On the choice of strain along [100] under uniaxial stress that gives Nb2AsP (Cm) a desired uniaxial stress

The question here is at which strain along [100] under uniaxial stress the uniaxial stress of Nb2AsP (Cm) reaches −1.68 GPa, within 0.30 GPa, and calculations with PBE in VASP are used to answer it. Only the settings -1.6, -0.8, +0.8 and +1.6 % are open to calculation, which means that the value in question has to be located within this fixed set.

Starting at −1.6 %, one obtains −3.04 GPa. It is known that more stretching needs more tensile stress. With the current value too low, this fixes the side on which the search must continue, and the run with −0.8 % returned −1.48 GPa.

The result falls within the tolerance of the target, and the search is complete after two runs. An interpolation between the runs places the point of exactly −1.68 GPa at about −0.903 %.